Determining the biaxial strain in its plane needed for a given film height of W2Te3S (single layer)

This section shows how the biaxial strain in its plane needed for a film height of 3.75 Å in W2Te3S (single layer) can be found by calculation. We accept a deviation of 0.01 Å and use PET-OMat-S in UPET 0.3.1. Only the settings -1.5, 0, +1.5 and +3 % are available for the calculations.

The first run, at 0 %, gives 3.78 Å. The value is above the target, but one run alone does not show which way to move. A second run at -1.5 % yields 3.83 Å. A straight line through the last two results reaches the target at about +0.9 %. The nearest available setting is +1.5 %, which gives 3.74 Å. Since this value is close enough to the target of 3.75 Å, the search is complete. It took three runs.